Goal: find the strain along [1-100] under uniaxial stress at which Ga2In2Se3S (P3m1) has a band gap of 0.36 eV within 0.01 eV, using PBE+D3(BJ) calculations in GPAW. Runs are possible only at 0, +0.5, +1 and +1.5 %.

At 0 %, the first run gives 0.42 eV.

Too high: that was the outcome of the first run, made at the end of the available range. With the search now confined to one side, +1 % is tried next and gives 0.36 eV.

This falls within the tolerance, so the search for 0.36 eV ends with two runs.